Of 9 crystals of space group Pm, one is sought whose effective hole mass comes to 0.37 mₑ, within 0.05 mₑ. Each candidate is calculated in turn with SCAN in VASP.

The following table lists the band gap for every candidate, taken from earlier calculations.

| candidate | band gap (eV) |
|---|---|
| Mg2BeCd2HgTe6 | 1.36 |
| Y3Al3Ga2N8 | 1.72 |
| Ga3InN4 | 1.27 |
| Mg2BeCd2HgS6 | 2.03 |
| Pb2SeSO6 | 3.38 |
| Al2GaInN4 | 2.07 |
| Al4SbAs2P | 0.87 |
| Al3Ga2In3N8 | 1.50 |
| Mg2BeCd2HgSe6 | 1.46 |

Among crystals of space group Pm, a larger band gap has mostly gone with a larger effective hole mass in earlier results, and the search uses this as a guide. First comes Pb2SeSO6. Its effective hole mass is 1.91 mₑ. Too high, so the search moves to a smaller band gap. The choice is Al3Ga2In3N8, with 1.50 eV, which gives 0.52 mₑ. A straight line through the last two results puts the target at a band gap of about 1.30 eV. Of the crystals left, Ga3InN4 comes nearest (1.27 eV) and gives 0.37 mₑ. This is the crystal that was looked for, and the search stops here.